# Determination of the strain along [0001] under uniaxial stress that yields a prescribed volume per atom in Fe6Si3Ge2Sn (P3m1)

The aim is a volume per atom of 13.59 Å³ for Fe6Si3Ge2Sn (P3m1), with a tolerance of 0.02 Å³. The required strain along [0001] under uniaxial stress is located by a series of PBEsol calculations in VASP. The settings considered here are restricted to 0, +1.2, +2.4 and +3.6 %.

At +3.6 %, a value of 13.84 Å³ is obtained. It is known that stretching a crystal usually gives it more volume. With the current value too high, the calculation was therefore repeated at +1.2 %, which yielded 13.64 Å³. The change was in the correct direction but insufficient. A run further on, at 0 %, yields 13.55 Å³. The target of 13.59 Å³ lies between the results for the neighbouring settings 0 % and +1.2 %, but neither result falls within the tolerance. The closest is 0 %, with 13.55 Å³. Linear interpolation between the two results places the target at about +0.5 %.

A complete list of the runs, arranged chronologically, is given in the following table.

```
strain (%)  volume per atom (Å³)
3.6                        13.84
1.2                        13.64
0                          13.55
```